The question is which biaxial strain in the (11-20) plane brings the in-plane stress of K3I2Cl (P-3m1) to -0.631 GPa within 0.060 GPa. It is answered by runs with PBEsol in the unnamed code. Results can be obtained at -2.4, -1.2, +1.2 and +2.4 % only.

The first run is at +1.2 % and gives 0.272 GPa. So far the value is too high. It is known that more stretching needs more tensile stress. This points to -1.2 % as the next setting. The result is -0.304 GPa. A linear estimate from the last two runs puts the target at about -2.6 %. The closest setting on offer is -2.4 %. It gives -0.645 GPa. This is within the tolerance. The search ends.